### Screening crystals of two elements by mean nearest-neighbour distance

The aim is to identify, among 13 crystals of two elements, a crystal with a mean nearest-neighbour distance of 2.34 Å within 0.03 Å, calculating the mean nearest-neighbour distance of one candidate after another with HSEsol in the unnamed code.

What is known beforehand is the mean atomic mass of each candidate, as given below.

| candidate | mean atomic mass (u) |
|---|---|
| InP (zinc blende) | 72.90 |
| Ta2Ru (I4/mmm) | 154.32 |
| NiS (NiAs type) | 45.38 |
| CoMo (Pmma) | 77.44 |
| Nb2Ru (I4/mmm) | 95.63 |
| Zr2C (CdI2 type) | 64.82 |
| CoW (Pmma) | 121.39 |
| MoB (Cmcm) | 53.38 |
| VSi2 (Cmcm) | 35.70 |
| MoP (NiAs type) | 63.46 |
| SiC (P3m1) | 20.05 |
| NbSi2 (Cmcm) | 49.69 |
| CdS (rock salt) | 72.23 |

Among crystals of two elements, a higher mean atomic mass has generally gone together with a larger mean nearest-neighbour distance in earlier results, which helps to decide which candidate to try. The first candidate is CoW, with a calculated mean nearest-neighbour distance of 2.54 Å. To bring the result down, a crystal with a lower mean atomic mass is needed, and CoMo, with a mean atomic mass of 77.44 u, gives 2.53 Å. That is too high, so a crystal with a lower mean atomic mass is chosen next: NbSi2, whose mean atomic mass is 49.69 u. It gives 2.50 Å. As the result is too high, the search moves to a lower mean atomic mass and takes SiC (20.05 u), which comes out at 1.88 Å. A linear estimate through the previous two points places the target at a mean atomic mass near 42.04 u. Of the untried candidates, NiS with 45.38 u lies closest and comes out at 2.33 Å. The value is close enough to the target of 2.34 Å, so the search ends with this crystal.